The question for In2O3 (Pbca) is at which biaxial strain in the (001) plane its in-plane stress reaches 5.5 GPa, within 0.6 GPa. We answer it with PBE calculations in VASP 6.6.1. The settings available for runs are -3, -1.5, +1.5 and +3 %, and only those.

At -1.5 %, the first result is -3.4 GPa. So far the result is too low. We know that more stretching needs more tensile stress, so that points to +3 % as the next setting. It gives 5.9 GPa. Good enough: it is inside the tolerance band around 5.5 GPa, so no further runs are needed.